The goal is a band gap of 0.208 eV for Mg2GeSnO6 (Cm), within 0.005 eV, by adjusting the biaxial strain in the (100) plane. The runs below were done with PBEsol in CP2K. Runs can be set up at -1.6, 0, +0.8 and +1.6 %, but not at any setting other than these.

A first run at 0 % comes out at 0.241 eV. Since the result is too high and a single run cannot tell the direction, I checked +1.6 % as well. The result there is 0.179 eV. Drawing a straight line through the last two points puts the target near +0.85 %. I used +0.8 %, the closest available setting, and got 0.209 eV. This result is close enough to 0.208 eV, and the search ends after three runs.